## Among crystals with the rutile structure, a crystal with a given lattice parameter a

One at a time, 11 crystals with the rutile structure are calculated with r2SCAN+D3(BJ) in VASP 6.6.1 until one shows a lattice parameter a of 4.9506 Å, within 0.1000 Å. The following table gives the known mean atomic mass of each candidate.

```
candidate  mean atomic mass (u)
Cs2S                         99
CS2                          25
SeI2                        111
PbO2                         80
CuO2                         32
MgF2                         21
TeO2                         53
MoO2                         43
Na2S                         26
SI2                          95
TeI2                        127
```

The choice is guided by earlier results for crystals with the rutile structure: in these, a higher mean atomic mass mostly comes with a larger lattice parameter a.

The first candidate is TeI2, and its lattice parameter a comes out as 8.4769 Å. With the result above the target, MoO2 is chosen for its lower mean atomic mass of 43 u. It gives 4.6268 Å. Taking a straight line through the last two results, a mean atomic mass of about 50 u should meet the target. This makes TeO2, at 53 u, the next choice, and it gives 5.0247 Å. This ends the search: TeO2 gives 5.0247 Å, after three runs.